The goal is a crystal with a bulk modulus of 189 GPa, within 5 GPa. The candidates are 8 crystals that contain tin. We compute them one after another with PBEsol in the unnamed plane-wave code. For each candidate, the volume per atom is known from previous calculations. These values are shown below.

\begin{tabular}{lr}
\hline
candidate & volume per atom (Å³) \\
\hline
ZnSnP2 (I-42d) & 22.2 \\
Nb2SnC (P6\_3/mmc) & 15.5 \\
Cu3Sn (Fm-3m) & 13.9 \\
SnSe (Cmcm) & 25.5 \\
ZrSnTe (P4/nmm) & 23.7 \\
Ni3Sn (Pmmn) & 12.4 \\
CsSnI3 (cubic perovskite) & 46.1 \\
Hf2SnC (P6\_3/mmc) & 17.0 \\
\hline
\end{tabular}

Among crystals that contain tin, those with a larger volume per atom mostly have a lower bulk modulus, according to earlier results. The search uses this trend.

We compute Nb2SnC first and obtain 177 GPa. This falls short of the target. The next candidate has a smaller volume per atom. We choose Cu3Sn, with 13.9 Å³, which yields 130 GPa. Cu3Sn does not follow the trend. Its result moves away from the target, so the volume per atom is not the sole guide. The search goes on. Since the value is below the target, we try Ni3Sn, with a smaller volume per atom of 12.4 Å³. This gives 191 GPa. The search is complete after three runs, as this crystal meets the target within the tolerance.